For Sc5AlN6 (C2/m), we search for the biaxial strain in the (001) plane that brings the density to 4.330 g/cm³, within 0.010 g/cm³. Each run uses PBE in VASP 6.6.1. Only the settings -2, -1, 0, +1 and +2 % are available for a run, and the search stays within them.

The first run, at 0 %, gives 4.196 g/cm³.

At this point the value is too low. The next run uses −2 %, because stretching a crystal usually lowers its density, and it gives 4.329 g/cm³. This lies within the tolerance, so the search stops after two runs.